Target: in-plane stress of Mg3Sb2 (P-3m1) equal to -3.8 GPa (tolerance 0.3 GPa). Varied: biaxial strain in the (0001) plane. Method: r2SCAN, GPAW. Calculations are available only at -3, -1.5, +1.5 and +3 %.

At +3 %, the first calculation yields 2.9 GPa. +1.5 % is chosen next. The value so far is too high, and more stretching needs more tensile stress. The run with +1.5 % gives 1.6 GPa. Fitting a straight line to the last two results puts the target near -4.7 %. The run at -3 %, the closest available setting, gives -3.8 GPa. That lies within the tolerance, so no further runs are made.